We search 12 crystals that contain zinc for a band gap of 2.4 eV within 0.1 eV. The band gap of each candidate is calculated separately with PBE+D3 in CP2K. The crystal structures had been relaxed beforehand with a different method, PBE. The mean atomic mass is available for all candidates and appears in the following table.

```
candidate           mean atomic mass (u)
Cs2CaZnBr6 (Fm-3m)                    85
ZnS (wurtzite)                        49
Zn2GaIn3O8 (R-3m)                     48
Mg2ZnCdO4 (P4/mmm)                    36
Mg3Zn2O5 (Immm)                       28
CaZn2As2 (P-3m1)                      64
Zn2Cd2Te3Se (Fmm2)                   102
MgZn2HgS4 (P3m1)                      60
ZnCd3O4 (C2/m)                        58
ZnAgP2HO7 (P-1)                       29
ZnS (P6_3mc)                          49
ZnCdTeSe (R3m)                        96
```

For crystals that contain zinc, earlier results link the mean atomic mass to the band gap. Those with a higher mean atomic mass mostly have a smaller band gap. The search makes use of this trend. For ZnCd3O4, the first candidate, the band gap is 0.0 eV. Since the value is too low, Mg3Zn2O5 is taken next for its lower mean atomic mass of 28 u. The result is 2.5 eV. The crystal therefore meets the target. No further candidates were examined.